## Finding a target minimum direct gap among crystals of space group P-3m1 that contain sulfur

The task is to find, among 10 crystals of space group P-3m1 that contain sulfur, one with a minimum direct gap of 4.6 eV, within 0.1 eV. Candidates are calculated one by one with GLLB-SC in GPAW. Structures: relaxed first with PBEsol, a separate method.

The mean atomic mass of each candidate is already known:

```json
[
  {"candidate": "Pb2SeS", "mean atomic mass (u)": 131},
  {"candidate": "BaCa2S3", "mean atomic mass (u)": 52},
  {"candidate": "LiGaS2", "mean atomic mass (u)": 35},
  {"candidate": "Pb3Se2S", "mean atomic mass (u)": 135},
  {"candidate": "CdPb2SeS2", "mean atomic mass (u)": 112},
  {"candidate": "K3NaS2O8", "mean atomic mass (u)": 24},
  {"candidate": "Hf2SN2", "mean atomic mass (u)": 83},
  {"candidate": "BaSr2S3", "mean atomic mass (u)": 68},
  {"candidate": "Mg2ZnS3", "mean atomic mass (u)": 35},
  {"candidate": "BaPb2S3", "mean atomic mass (u)": 108}
]
```

Earlier data on crystals of space group P-3m1 that contain sulfur help here. Those with a higher mean atomic mass tend to have a smaller minimum direct gap. So the mean atomic mass points to the next candidate. Start with Hf2SN2. Result: 3.1 eV. Too low. Next comes a crystal with a lower mean atomic mass, BaCa2S3 (52 u). Result: 4.5 eV. The tolerance is met, so this is the crystal we wanted.